Finding the strain along [100] under uniaxial stress that gives Sc2AlInN4 (C2/m) a set minimum direct gap

Goal: a minimum direct gap of 1.727 eV ± 0.008 eV for Sc2AlInN4 (C2/m), by varying the strain along [100] under uniaxial stress. Calculations: PBE, VASP. Only the settings 0, +0.8, +1.6 and +2.4 % are available for runs.

Start at +0.8 %, which gives 1.788 eV. Too high, but which way to go is not yet known. At 0 %: 1.835 eV. A linear estimate puts the target at about +1.84 %, so +1.6 % is next and gives 1.744 eV. Not far enough yet. Further on, at +2.4 %, the result is 1.703 eV. Result: no setting found. 1.727 eV falls between the values for +1.6 % and +2.4 %. Closest: +1.6 % (1.744 eV). Straight-line estimate: about +1.93 %.